At which biaxial strain in the (001) plane does the in-plane stress of Ga3Sb2As (I-4m2) come to 1.894 GPa, within 0.200 GPa? This is determined with PBEsol in VASP. Calculations are available only at -3, -1.5, +1.5 and +3 %.

A first run at -1.5 % gives -1.455 GPa. The value so far is too low. Since more stretching needs more tensile stress, the next setting is +1.5 %, which gives 1.247 GPa.

Right direction, but not far enough. The next run, at +3 %, gives 2.406 GPa. Neither +1.5 % nor +3 %, which are neighbours among the available settings, gives a result within tolerance, although the target 1.894 GPa lies between their results. Of the two, +3 % is closer, with 2.406 GPa. A linear estimate places the target at about +2.3 %.